This search aimed to find the strain along [11-20] under uniaxial stress that brings the volume per atom of GaSe (P6_3mc) to 24.63 Å³, within 0.01 Å³. All runs used r2SCAN+D3(BJ) in GPAW. Only the settings -0.5, 0, +0.5 and +1 % were available for the runs.

The first run, at 0 %, gave 24.50 Å³. Because stretching a crystal usually gives it more volume and the last result was too low, the next setting followed directly: +1 %. Its run gave 24.63 Å³. This was close enough to 24.63 Å³, which ended the search after two runs.